**The pressure that gives CaO (rock salt) a chosen static permittivity**

For CaO (rock salt), the aim is to locate the pressure at which the static permittivity equals 12.6 within 0.1. The runs below were done with PBEsol in VASP 6.6.1. Calculations for this entry are available only at 0, 4, 8 and 12 GPa.

At 0 GPa, the starting point, the calculation yields 15.4. Too high at the extreme setting, so the next run moves inward. At 4 GPa the result is 14.1.

A straight line through the last two runs reaches the target at about 8.6 GPa. The nearest available setting is 8 GPa, which gives 13.2. By a linear estimate from the last two runs, the target should lie near 10.7 GPa. Using the closest available setting, 12 GPa, gives 12.6. This result lies within the tolerance, and the search ends.

The following table gathers all of these runs in the order in which they were carried out.

| pressure (GPa) | static relative permittivity |
|---|---|
| 0 | 15.4 |
| 4 | 14.1 |
| 8 | 13.2 |
| 12 | 12.6 |